### A screen of crystals that contain gallium by density

Which of 16 crystals that contain gallium reaches a density of 2.4 g/cm³, to within 0.3 g/cm³? Candidates are calculated in turn with PBE in CP2K. The search can draw on the mean atomic mass, which is known for every candidate:

| candidate | structure | mean atomic mass (u) |
|---|---|---|
| AlGa2Sb2As | Cm | 80.8 |
| YScAl2Ga4N8 | I-4m2 | 36.2 |
| MnGaPt2 | Heusler | 128.7 |
| Ga2AsN | P3m1 | 57.1 |
| TaGaP | P-62m | 93.9 |
| Al2Ga2InSb5 | R3m | 91.7 |
| Al2GaAsP2 | I-4m2 | 43.4 |
| GaInO3 | P6_3/mmc | 46.5 |
| Al2Ga3InSb4As2 | Cm | 84.6 |
| AlGaIn2Sb4 | P3m1 | 101.7 |
| Y2GaInN4 | P-42m | 52.3 |
| BaAl2Ga2 | Imm2 | 66.1 |
| GaAuTe2 | R3m | 130.5 |
| LuGaIn2O6 | R3 | 57.0 |
| Li3Ga | Fm-3m | 22.6 |
| AlGa2In2Sb5 | R3m | 100.5 |

For crystals that contain gallium, earlier results link a higher mean atomic mass with a higher density in most cases, which indicates where to look next.

The first candidate is YScAl2Ga4N8, with a density of 4.7 g/cm³. The value is too high, which points to a lower mean atomic mass. The next candidate, Li3Ga at 22.6 u, gives 2.3 g/cm³. This crystal is the one sought, which ends the search after two runs.